Biaxial strain in the (001) plane as a handle on the density of GaIn3Te4 (I422)

Task: find the biaxial strain in the (001) plane at which the density of GaIn3Te4 (I422) reaches 5.831 g/cm³, within 0.020 g/cm³. Each trial is a PET-MAD-S 1.6 calculation in UPET. For this exercise, the available settings are limited to 0, +1.5, +3 and +4.5 %.

The first run, at 0 %, gives 5.966 g/cm³. So far the result is too high, and it is known that stretching a crystal usually lowers its density. The search therefore continues with +1.5 % and obtains 5.838 g/cm³. With this, the result is within the tolerance and we stop after two runs.